At what pressure does the band gap of Zn6Te2Se3S (P3m1) come to 0.84 eV, within 0.01 eV? Calculations with GLLB-SC in GPAW will settle this. The crystal structures were relaxed beforehand with PBE. The calculations are limited to a fixed set of settings, namely 0, 1.5, 3 and 4.5 GPa, and no values in between are available.

Starting at 3 GPa, we find 1.00 eV.

The result lies above the target, and one run alone does not tell us the direction. At 0 GPa we get 0.85 eV. This result is within the tolerance, so the search is finished.